The goal is a degree of spin polarisation near the Fermi level of 99.1 %, within 4.0 %. The candidates are 13 crystals that contain bismuth. We compute them one by one using PBEsol in VASP 6.6.1. Before these calculations, the crystal structures had been relaxed. The method for that was PBE.

One thing is known in advance: the mean atomic mass. This table gives it for each candidate.

| candidate | mean atomic mass (u) |
|---|---|
| Mn2BiSb (P-6m2) | 110.15 |
| FeRuBi2O6 (R3) | 67.09 |
| BaCo2Bi2O (P4/mmm) | 114.86 |
| TiRu2BiO6 (R3) | 55.50 |
| Mn2AlBi (Pmn2_1) | 86.46 |
| VBiO3 (R3m) | 61.58 |
| Mn6SnBi (P-6m2) | 82.16 |
| NbCu2BiO6 (R-3) | 52.50 |
| CrBiPO (P4/nmm) | 76.99 |
| CaMnBi2 (P4/nmm) | 128.24 |
| Fe2BiP (P-6m2) | 87.91 |
| Mn3Ni3BiP2 (P-6) | 67.98 |
| Sc2RuBiO6 (R3) | 49.60 |

We can lean on earlier results for crystals that contain bismuth. In those, the degree of spin polarisation near the Fermi level is mostly lower where the mean atomic mass is higher. So we pick candidates with that in mind. We start with Mn6SnBi. The result is 7.1 %. The result is too low, so the next mean atomic mass should be lower. NbCu2BiO6 has 52.50 u. It gives 81.1 %. Below target. We go to Sc2RuBiO6, with its lower mean atomic mass of 49.60 u, and get 97.4 %. That does it. Sc2RuBiO6 gives 97.4 %, which counts as 99.1 %. We needed three runs.